The question is which pressure brings the volume per atom of NaInGeS4 (P6_3) to 30.56 Å³, with a tolerance of 0.30 Å³. It is answered with PBE calculations in GPAW 26.7.0. No runs can be made at settings other than 0, 2, 4 and 8 GPa.

The search begins at 4 GPa, which gives 26.40 Å³.

So far the result is too low. It is known that pressure lowers the volume per atom. This points to 2 GPa as the next setting, and it gives 28.08 Å³.

The last two runs define a straight line that meets the target at about -1.0 GPa. Running at the nearest available setting, 0 GPa, gives 30.51 Å³.

The value falls inside the tolerance, which ends the search.